**Adjustment of biaxial strain in the (0001) plane to reach a specified density for WC (P6_3mc)**

A target density of 13.44 g/cm³ for WC (P6_3mc), within 0.03 g/cm³, is approached by varying the biaxial strain in the (0001) plane, with each run computed using LDA in GPAW. Runs could be performed at 0, +1.2, +2.4 and +3.6 % only.

An initial run at +2.4 % yields 13.67 g/cm³. +3.6 % was tried next, because the value so far was too high and stretching a crystal usually lowers its density. It gave 13.46 g/cm³. This result is within the tolerance, so the search was concluded.